### Finding a suitable band gap among crystals that contain beryllium

Among 15 crystals that contain beryllium, we search for one whose band gap equals 2.4 eV to within 0.2 eV. Each candidate is calculated in turn with PBEsol in VASP. The mean nearest-neighbour distance of every candidate is already known from earlier calculations and is collected below.

\begin{tabular}{lrr}
\hline
candidate & structure & mean nearest-neighbour distance (Å) \\
\hline
CaBe3O4 & P-62c & 1.679 \\
BeO & wurtzite & 1.646 \\
CaBe2As2 & P-3m1 & 2.435 \\
BeCu & CsCl type & 2.308 \\
BeCu2 & cubic Laves & 2.450 \\
Mg3Zn2BeCd2S8 & Cmm2 & 2.326 \\
ZnBePb2As4 & P1 & 2.391 \\
BeCd5 & R32 & 2.875 \\
LiBeP & P4/nmm & 2.331 \\
Na2BeO2 & I4/mmm & 1.797 \\
Be3HgSe2S2 & Pmm2 & 2.207 \\
HfBe2 & P6/mmm & 2.341 \\
BeGeAs2 & I-42d & 2.292 \\
Be3Hg2SeS4 & R3m & 2.223 \\
Be5Co & F-43m & 2.143 \\
\hline
\end{tabular}

Earlier results give a useful pointer here: among crystals that contain beryllium, those with a larger mean nearest-neighbour distance tend, in most cases, to have a smaller band gap.

For CaBe3O4, the first candidate, the calculated band gap is 3.8 eV. Being above the target, this result leads us to Be5Co, which has a larger mean nearest-neighbour distance of 2.143 Å. The calculation returns 0.0 eV. A straight line through the last two results puts the target at a mean nearest-neighbour distance of about 1.850 Å. Among the remaining candidates, Na2BeO2 comes nearest, at 1.797 Å, and it gives 2.4 eV. This crystal is therefore the one being looked for, and the search stops.